## SnO2 (rutile): setting the basal-plane lattice thermal conductivity at 300 K by biaxial strain in the (001) plane

At which biaxial strain in the (001) plane does SnO2 (rutile) reach a basal-plane lattice thermal conductivity at 300 K of 37.75 W/(m K), to within 0.50 W/(m K)? This is settled by PET-MAD-S 1.6 calculations run in UPET. Available settings for the runs: -1.5, 0, +1.5 and +3 %, and no others.

Starting point 0 % yields 36.07 W/(m K). Below target so far. To find out which way to go, the next run is at +3 % and gives 26.94 W/(m K).

Wrong direction. Switching to the other side, -1.5 % gives 37.40 W/(m K). That is within tolerance, so the search stops here.